### Tuning the band gap of Si3SnO8 (Pmmm) by biaxial strain in the (001) plane

The question is which biaxial strain in the (001) plane brings the band gap of Si3SnO8 (Pmmm) to 2.45 eV, within 0.05 eV. Each run uses PBEsol+D3 in SIESTA. The geometries come from an earlier relaxation with PBEsol. Only the settings -2, -1, 0, +1 and +2 % are available for runs.

A first calculation at 0 % yields 2.88 eV. Too high so far. With a single run the direction is unknown, so +2 % is tried next: 2.36 eV. The target lies between the results at 0 % and +2 %, so +1 % is next. It gives 2.62 eV. Neither +1 % nor +2 % gives a result within tolerance of the target, 2.45 eV, although the target lies between their results. The nearer one is +2 % (2.36 eV). By a straight line between the two, the target would be reached at about +1.7 %.